**Finding the strain along [001] under uniaxial stress that gives TiNb3O8 (P2/m) a specified transverse strain**

This problem asks for the strain along [001] under uniaxial stress that brings the transverse strain of TiNb3O8 (P2/m) to -0.580 %, within 0.060 %. Each run is a MACE-MPA-0 calculation in MACE. Calculations can be carried out only at the following settings: -1.5, -0.75, +0.75 and +1.5 %.

A first run is made at +0.75 %. It gives -0.310 %.
The current value is too high. It is known that a crystal that is stretched in one direction usually shrinks across it, so the search continues with +1.5 %, which yields -0.609 %.
The result agrees with the target of -0.580 % within the tolerance, so the search is complete after two runs.